### Searching crystals of three elements for a given Young's modulus

Which of 12 crystals of three elements has a Young's modulus of 95.5 GPa, within 10.0 GPa? This is answered by calculating the Young's modulus of one candidate at a time, with MACE-MPA-0 in MACE.

Listed below is the volume per atom for each candidate, known from calculations carried out earlier.

| candidate | volume per atom (Å³) |
|---|---|
| FeRu2Sn (Heusler) | 15.20 |
| Fe3Co2Ni7 (Amm2) | 11.19 |
| LiTbPb (half-Heusler) | 24.62 |
| MgHg3Se4 (Pm) | 30.04 |
| Ca2GeO4 (P2_1/c) | 14.92 |
| TaNb2C3 (Cm) | 11.75 |
| Zn5CuO6 (P31m) | 12.36 |
| Ca5MgSe6 (Cm) | 34.56 |
| Co2RhW (P4/mmm) | 12.69 |
| SnSiO4 (Pc) | 16.30 |
| Co6WMo (P-6m2) | 11.57 |
| AlSbP2 (Cm) | 24.16 |

Within crystals of three elements, previous results show an opposite trend between the two properties: as the volume per atom increases, the Young's modulus mostly decreases. The next candidate is chosen with this in mind.

The first candidate is Ca5MgSe6, and its Young's modulus comes out as 16.3 GPa. That is below the target. The next candidate therefore has a smaller volume per atom: LiTbPb, at 24.62 Å³, which gives 80.1 GPa. Drawing a straight line through the last two points gives a volume per atom of roughly 22.22 Å³ for the target, and the nearest remaining candidate, AlSbP2 (24.16 Å³), yields 45.3 GPa. Against the rule of thumb, the result moved away from the target with AlSbP2. The volume per atom does not account for everything, so the search goes on. To bring the result up, the search picks a crystal with a smaller volume per atom: SnSiO4 (16.30 Å³). It gives 67.6 GPa. To bring the result up, the search picks a crystal with a smaller volume per atom: Ca2GeO4 (14.92 Å³). It gives 88.8 GPa. This crystal fits the search, and no further candidates are needed.